We want to find the pressure at which SrEuTi2O6 (I-42m) has a density of 6.26 g/cm³, give or take 0.01 g/cm³. The runs use PBEsol in VASP 6.6.1. Keep in mind that calculations can be run only at 0, 2, 4 and 6 GPa, so the answer has to be one of these settings.

At 0 GPa, the first calculation gives 6.14 g/cm³.

The result so far is too low, and pressure raises the density. On that basis the search continues with 4 GPa, which returns 6.26 g/cm³. The result lies within the tolerance, which completes the search after two runs.